Calculations with r2SCAN, done in the unnamed plane-wave code, are used to find the biaxial strain in the (001) plane at which the volume per atom of YScPb (I4/mmm) comes to 26.9 Å³, within a tolerance of 0.1 Å³. For reference, the available settings are -2.25, -1.5, -0.75 and 0 %, and no others.

We begin at 0 %, which gives 27.2 Å³.
The current value is too high. From physics, stretching a crystal usually gives it more volume, so the search steps to -1.5 %. This gives 26.6 Å³.
A straight line through the last two runs reaches the target at about -0.75 %. The nearest available setting is -0.75 %, which gives 26.9 Å³.
With this, the target of 26.9 Å³ is reached within the tolerance, and no further runs are needed.